At what biaxial strain in the (001) plane does ZrTaC2 (P4/mmm) attain a strain normal to the plane of -0.54 %, to within 0.06 %? Calculations with PBEsol in VASP are used to answer this. Calculations are available only at the following settings: -1.6, -0.8, +0.8 and +1.6 %.

Starting at +0.8 %, one obtains -0.28 %.

So far the value is too high. It is known that a crystal that is stretched in a plane usually gets thinner across it. The search therefore moves to +1.6 %, and the result is -0.56 %.

The result lies within the tolerance, so the search is concluded.